Screen of crystals that contain indium by density

Among 10 crystals that contain indium, one with a density within 0.20 g/cm³ of 5.88 g/cm³ is sought. Calculations with PBEsol in VASP 6.6.1 are run for one candidate at a time.

The mean atomic mass is already known for every candidate and is listed below.

```
candidate,structure,mean atomic mass (u)
In5As4P,R3m,90.5
AlIn3P2O10,P1,37.1
ZnAl3In,P-1,52.2
LiMgInNi,F-43m,51.2
Al2In2Sb3As,Amm2,90.5
EuAl2In2,Imm2,87.1
NaInCl4,R-3m,46.6
In2CuAg5,Pmm2,104.1
In2CdAg5,I4/mmm,110.2
InSbSe3,R3m,94.7
```

Guided by earlier results for crystals that contain indium, the search assumes that a higher mean atomic mass mostly means a higher density.

The search begins with NaInCl4, which gives 3.27 g/cm³. Too low. The search turns to EuAl2In2, whose mean atomic mass of 87.1 u is higher, and finds 6.11 g/cm³. Too high. The search turns to ZnAl3In, whose mean atomic mass of 52.2 u is lower, and finds 4.82 g/cm³. The search closes here with no crystal found, after three runs. Expected range for mean atomic mass, from the results and the search rule: 52.2 u to 87.1 u. No candidate that is still untried lies within it. Closest result: 6.11 g/cm³, for EuAl2In2.